We want the strain along [001] under uniaxial stress at which WO3 (ReO3 type) has a mean nearest-neighbour distance of 1.8811 Å, to within 0.0010 Å, and we find it with LDA calculations in GPAW 26.7.0. Results can be obtained for -1.6, -0.8, 0, +0.8 and +1.6 % and nothing in between.

The search opens at -0.8 %, with a result of 1.8748 Å. Physics gives a clear hint here, since stretching a crystal usually moves its atoms apart. As the value so far is too low, the next step is 0 %, which yields 1.8818 Å.

With this result inside the tolerance, the search is complete after two runs. An interpolation between the runs suggests that exactly 1.8811 Å would come at about -0.080 %.